The question is which of 11 crystals of three elements has a minimum direct gap of 1.985 eV, within 0.200 eV. The minimum direct gap is calculated for one candidate at a time with PBEsol in VASP.

Earlier calculations give the volume per atom of each candidate. The table lists these values.

```
candidate                  volume per atom (Å³)
BaSr2S3 (P-3m1)                           28.46
Ga2BiSe4 (P4/nnc)                         26.58
Ag2GeS3 (Cc)                              21.48
Rb4RuS4 (P-43m)                           31.40
LuSbO3 (R-3)                              14.45
AlNO4 (P3_221)                             9.82
Li5BrCl4 (I4/mmm)                         16.98
Cs3InBr6 (Fm-3m)                          42.51
AlGa2P3 (Cc)                              20.22
CaTlF3 (cubic perovskite)                 17.37
Na4AgCl5 (Immm)                           21.49
```

Earlier results for crystals of three elements show a trend. Those with a larger volume per atom mostly have a smaller minimum direct gap. This guides the choice of candidate.

First, LuSbO3 is calculated. It gives 3.018 eV.

This is above the target. The next candidate should have a larger volume per atom. The choice is AlGa2P3 (20.22 Å³), which gives 1.860 eV.

This crystal is the one that was looked for.